**AlRu (CsCl type): adjusting the share of Ru replaced by Rh to match a given maximum zone-centre vibration frequency**

Let us find the share of Ru replaced by Rh at which AlRu (CsCl type) reaches a maximum zone-centre vibration frequency of 343.8 cm⁻¹, to within 0.8 cm⁻¹. We try settings one at a time, calculating each with Quantum ESPRESSO 7.5 at the PBEsol level. The available settings are limited to 0, 33.3, 66.7 and 100 %.

At 33.3 %, the first calculation gives 341.3 cm⁻¹. Too low so far. To see which way the value moves, we make a second run at 66.7 %, which gives 335.7 cm⁻¹. The direction was wrong, so the next setting is 0 %, on the other side. The result is 343.4 cm⁻¹. That is close enough to the target of 343.8 cm⁻¹, and we can stop.